To find the pressure that brings the lattice parameter c of SnPbTeS (R3m) to 21.227 Å (tolerance 0.030 Å), we ran a series of PBE calculations in the unnamed code. Within this study, runs can be made at 0, 0.5, 1 and 2 GPa and at no other setting.

At 0 GPa, the initial calculation yields 21.628 Å. At this stage the result was too high. It is known that pressure usually shortens the lattice parameters, so 0.5 GPa was chosen next, giving 21.449 Å. From a straight line through the two most recent points, the target lies at roughly 1.12 GPa. At 1 GPa, the closest setting available, we obtain 21.330 Å. That step was correct in direction but too short. At 2 GPa, further on, the result is 21.170 Å. Neither 1 GPa nor 2 GPa, which are neighbouring settings, gives a result within the tolerance, although the target of 21.227 Å lies between their values. The closest result is that of 2 GPa, namely 21.170 Å. A linear estimate between the two points gives about 1.64 GPa.